## Tuning the Fermi velocity of Al (fcc) by pressure

Runs with r2SCAN in VASP 6.6.1 determine at which pressure the Fermi velocity of Al (fcc) comes to 15.356 ×10⁵ m/s, within 0.020 ×10⁵ m/s. No settings other than 0, 3, 6 and 9 GPa are available for runs.

The search starts at 0 GPa, with a result of 15.291 ×10⁵ m/s. Because the first run, at the end of the range, already came out too low, the search moves to the remaining side and continues with 3 GPa: 15.295 ×10⁵ m/s. The step moved toward the target but fell short. At 9 GPa the result is 15.560 ×10⁵ m/s. Between 3 GPa and 9 GPa the target is crossed. The run at 6 GPa gives 15.393 ×10⁵ m/s. No available setting gives 15.356 ×10⁵ m/s within the tolerance. It falls between the results for 3 GPa and 6 GPa, and the closer of these is 6 GPa, with 15.393 ×10⁵ m/s. Linear interpolation suggests about 4.9 GPa.